The question here is which share of Pt replaced by Au brings the maximum zone-centre vibration frequency of Pt (fcc) to 153 cm⁻¹, within 4 cm⁻¹. I ran PET-OMAD-S in UPET to find it. The available runs cover 0, 25, 50, 75 and 100 % and nothing in between.

The first run, at 100 %, gives 145 cm⁻¹. My first run used a setting at one end of the available range, and the value came out too low. That left only the settings on one side. I ran 75 % next, and it gave 163 cm⁻¹. Neither 75 % nor 100 % gives a result within the tolerance, although these neighbouring settings bracket the target of 153 cm⁻¹. 100 % is the closer of the two, with 145 cm⁻¹. If the value changes linearly between them, the target lies at about 89 %.